Using HSE06 in VASP, we calculate the ionisation energy of 11 films that contain lanthanum one after the other until one reaches 3.922 eV within 0.100 eV. The geometries rest on PBE, with which we relax each crystal before the calculations reported here. Previous calculations provide the band gap of all candidates, and the following table summarizes them.

| candidate | crystal structure | film | band gap (eV) |
|---|---|---|---|
| CaLaAlO4(100) | I4mm | 5.6 Å | 3.056 |
| Li3LaSbP(11-20) | P3m1 | 8.9 Å | 1.338 |
| LaLuO3(11-20) | P3m1 | 5.6 Å | 3.535 |
| Na2LaLuS4(010) | C2/m | 10.1 Å | 3.019 |
| LaCuO2(11-20) | R-3m | 7.7 Å | 3.423 |
| La2YSc3In3N9(010) | – | 7 Å, La at the surface | 2.144 |
| LaYSc2In2N6(110) | – | 10 Å, La at the surface | 1.281 |
| LaVO4(100) | I4_1/amd | 11.3 Å | 4.337 |
| LaInCu2O4(010) | C2/m | 9.1 Å | 2.475 |
| La2TeO2(101) | I4/mmm | 11.8 Å | 2.060 |
| Ba2LaNbO6(010) | C2/m | 12.3 Å | 3.647 |

Earlier results for films that contain lanthanum show that those with a larger band gap mostly have a higher ionisation energy. This guides the choice of candidates.

We take LaLuO3(11-20) first and obtain an ionisation energy of 4.832 eV.

This result is too high, so we turn to a crystal with a smaller band gap: CaLaAlO4(100), whose band gap is 3.056 eV. It gives 4.812 eV.

We are above the target and move to LaInCu2O4(010), whose band gap of 2.475 eV is smaller. This gives 4.803 eV.

Since the result exceeds the target, the next candidate has a smaller band gap. We take La2TeO2(101) (2.060 eV) and find 3.132 eV.

The last two results, joined by a straight line, point to a band gap of about 2.256 eV. Of the candidates left, La2YSc3In3N9(010) (2.144 eV) comes closest, and its calculation returns 3.876 eV.

The result meets the target of 3.922 eV, so this crystal is the one sought.